Which strain along [0001] under uniaxial stress gives GaBP2 (R3m) a transverse strain of 0.19 %, within 0.02 %? Runs with PBEsol in VASP 6.6.1 are used to find it. Runs are available only at -1, -0.5, +0.5 and +1 %.

The search starts at -0.5 %. The result is 0.09 %. The last result was too low. The next setting was chosen on the side indicated by a known effect. That effect is that a crystal that is stretched in one direction usually shrinks across it. With -1 %, the value is 0.19 %. This is within the tolerance of the target, so the search stops.